# Finding the share of Ni replaced by Pd that gives CoNi3Si2Ge2 (Pm) a target Young's modulus

The aim of this search is to find the share of Ni replaced by Pd at which the Young's modulus of CoNi3Si2Ge2 (Pm) reaches 56.94 GPa, within 2.00 GPa. Each run is a SevenNet-0 calculation in SevenNet. Only the settings 0, 33.3, 66.7 and 100 % can be computed.

The search starts at 66.7 %, where the result is 80.04 GPa.
That is higher than needed. To find out which way to go, a second run is made at 0 %, with the result 97.55 GPa.
The last step increased the distance to the target, so the next setting, 100 %, lies on the other side. It gives 57.29 GPa.
This value matches 56.94 GPa within the tolerance, which ends the search.

For reference, the following table gives each run in sequence, as it was performed.

```
share replaced (%),Young's modulus (GPa)
66.7,80.04
0,97.55
100,57.29
```